The question here is which strain along [010] under uniaxial stress brings the effective electron mass of NaNO2 (Imm2) to 2.798 mₑ, within 0.008 mₑ. I ran PBEsol in VASP to find it. The available runs cover -0.8, 0, +0.8 and +1.6 % and nothing in between.

I start at +1.6 % and get 2.892 mₑ. My first run used a setting at one end of the available range, and the value came out too high. That left only the settings on one side. I ran +0.8 % next, and it gave 2.852 mₑ.

By a linear estimate from the last two runs, the target lies near -0.28 %. I run the closest available setting, 0 %, and get 2.822 mₑ. A linear estimate gives about -0.64 %. The nearest available setting is -0.8 %, and there the value is 2.781 mₑ. This search has no successful setting. Between the neighbouring settings -0.8 % and 0 % the result passes the target of 2.798 mₑ, but neither run lands within the tolerance. I record -0.8 %, at 2.781 mₑ, as the closest. A straight line between the two results crosses the target at about -0.47 %.